This entry records a search among 12 crystals that contain oxygen for one with a transverse speed of sound of 3.886 km/s, to within 0.070 km/s. Candidates are calculated one after another using MACE-MPA-0 in MACE. Earlier calculations provide the volume per atom for every candidate, as given in the following table.

```
candidate           volume per atom (Å³)
Mg2Zn3CdO6 (P31m)                  12.96
Cs3CuO (P6_3/mmc)                  39.54
CaZrMoO6 (P312)                    14.10
ZrPbSeO2 (P4/mmm)                  19.76
Mg2ZnCuO4 (P4mm)                    9.82
LaYH2O4 (P-1)                      12.49
NbIr2RuO8 (Cmmm)                   11.40
SiSn3O8 (P2/m)                     11.38
Al2SiGeO7 (Cm)                     10.78
Ba2TaGaO6 (P4/mmm)                 13.83
Sr3Ti2RuO9 (P-3m1)                 12.40
LuY3Si6N8O6 (Cm)                   11.88
```

Earlier results for crystals that contain oxygen show that those with a larger volume per atom mostly have a lower transverse speed of sound. This trend guides the choice of candidates here.

First, LuY3Si6N8O6 was calculated, giving 4.395 km/s.

As the value is too high, the search moved to a larger volume per atom, choosing CaZrMoO6 (14.10 Å³). The calculation gave 3.022 km/s.

A linear estimate from the last two results placed the target at a volume per atom of about 12.70 Å³. The nearest candidate left was LaYH2O4 (12.49 Å³), which gave 3.014 km/s.

The rule of thumb did not hold for LaYH2O4, whose result lies further from the target. The volume per atom alone is not decisive, so the search proceeds. As the value is too low, the search moved to a smaller volume per atom, choosing Sr3Ti2RuO9 (12.40 Å³). The calculation gave 3.887 km/s.

The result matches the target of 3.886 km/s, so this is the crystal that was looked for. The search took four runs.